We looked for the biaxial strain in the (001) plane at which the minimum direct gap of HfO2 (Pca2_1) comes to 4.470 eV, give or take 0.008 eV. All runs were done with PBE in VASP. The available runs cover -2, -1, 0, +1 and +2 %, and nothing in between or beyond.

We start at 0 %, which gives 4.580 eV. This is too high. A single run can't tell us which way to move, so the next run is at +1 %, giving 4.596 eV. Wrong direction. A run on the other side, at -1 %, comes out at 4.547 eV. Still short of the target, though moving the right way. Going on to -2 % gives 4.475 eV. That is within the tolerance, so the search stops here.